## CdHg3Se4 (P-43m): biaxial strain in the (001) plane required for a specified volume per atom

Calculations with r2SCAN in VASP are used to find the biaxial strain in the (001) plane at which CdHg3Se4 (P-43m) has a volume per atom of 29.27 Å³, within 0.01 Å³. Only the settings -1.5, -1, -0.5 and 0 % are supported for runs.

A first calculation at 0 % gives 29.50 Å³. The current value is too high. Since stretching a crystal usually gives it more volume, the next run uses -0.5 %, which gives 29.44 Å³.

A straight line through the last two runs reaches the target at about -1.92 %. The nearest available setting is -1.5 %, which gives 29.27 Å³. The result matches the target 29.27 Å³ within the tolerance, so no further runs are needed.

The following table records every run in the sequence in which it was carried out.

```
strain (%)	volume per atom (Å³)
0	29.50
-0.5	29.44
-1.5	29.27
```